# Tuning the Fermi velocity of SnGeSiC (Pmm2) through the pressure

The aim of this part of the work was to locate the pressure for which the Fermi velocity of SnGeSiC (Pmm2) equals 8.583 ×10⁵ m/s within a tolerance of 0.020 ×10⁵ m/s. The calculations were carried out with PBEsol in GPAW. Since runs are possible only at 0, 1.5, 3 and 4.5 GPa, the answer is restricted to these values.

At 0 GPa, the initial run gives 8.342 ×10⁵ m/s.

The opening run used an extreme setting and fell short of the target. This left settings on only one side to test, so 1.5 GPa was tried next and yielded 8.472 ×10⁵ m/s.

The straight line defined by the last two results crosses the target at approximately 2.8 GPa, so the next run was made at 3 GPa, the nearest available setting. It yields 8.580 ×10⁵ m/s.

This value lies within the tolerance, so the search was complete after three runs.